# Finding the biaxial strain in its plane that gives MoO3 (single layer) a wanted ionisation energy

We want the ionisation energy of MoO3 (single layer) to be 8.35 eV, within 0.01 eV, and vary the biaxial strain in its plane to get there. The calculations use PBE in SIESTA. Possible runs are restricted to the settings 0, +0.75, +1.5 and +2.25 %.

A first calculation at +0.75 % gives 8.40 eV. The result lies above the target. To find the direction, a second point is calculated at 0 %. It gives 8.35 eV. With this, the target 8.35 eV is met within the tolerance. The search is complete.